The question is which of 11 point defects in crystals that contain zinc reaches a change in volume per atom of 0.932 %, within 0.040 %. Each candidate is calculated in turn, with rigid-ion Morse in LAMMPS 22 Jul 2025. For each candidate, earlier calculations provide the distance to the site's neighbours. These values are listed below.

| candidate | crystal structure | defect | mean distance to neighbours (Å) |
|---|---|---|---|
| Mg3ZnGe2O8 | R-3m | Si-doped, cell of 28 atoms | 1.635 |
| Zn3CoO4 | Pm | Mg-doped, cell of 32 atoms | 1.986 |
| Mg3Zn5O8 | Amm2 | 20% Ni | 1.976 |
| TiZnO3 | R-3 | Sn-doped, cell of 40 atoms | 2.025 |
| MgZnO2 | P3m1 | 11.1% Mn | 2.074 |
| Zn2SiSnO6 | P2_1/c | Ge-doped, cell of 40 atoms | 1.886 |
| MgZn3O4 | P-4m2 | Ni-doped, cell of 32 atoms | 1.976 |
| ZnAl2O4 | spinel | Mg-doped, cell of 28 atoms | 1.941 |
| Mg2Zn3O5 | R3m | 11.1% Mn | 2.065 |
| MgZn5O6 | R3 | Mn-doped, cell of 24 atoms | 2.065 |
| MgZn2O3 | Cmc2_1 | Ni-doped, cell of 24 atoms | 1.975 |

For point defects in crystals that contain zinc, earlier results link distance to the site's neighbours and change in volume per atom. A larger distance to the site's neighbours mostly comes with a larger change in volume per atom. The choice below follows this. Start with Ni-doped MgZn3O4. The run gives 0.115 %. Too low. So the next candidate has a larger distance to the site's neighbours. This is MgZnO2 with 11.1% Mn, at 2.074 Å. Result: 0.936 %. This is the crystal we were looking for. No further candidate is needed.